Adjusting share of Br replaced by Cl to reach a target volume per atom for NaBr (rock salt)

The task is to find the share of Br replaced by Cl at which NaBr (rock salt) has a volume per atom of 24.9 Å³, to within 0.2 Å³. I use PBEsol in VASP 6.6.1 for the runs. The available settings are 0, 25, 50, 75 and 100 %. I cannot run the calculation at any other value.

At 100 %, the first calculation yields 21.9 Å³. Run one was made at the extreme setting and fell short of the target. With the remaining settings all on one side, 50 % came next. Its result was 24.0 Å³. Drawing a straight line through the last two points, I expect the target at about 29 %. The run at 25 %, the nearest setting, gives 24.9 Å³. So the answer is 25 %, with 24.9 Å³, found in three runs.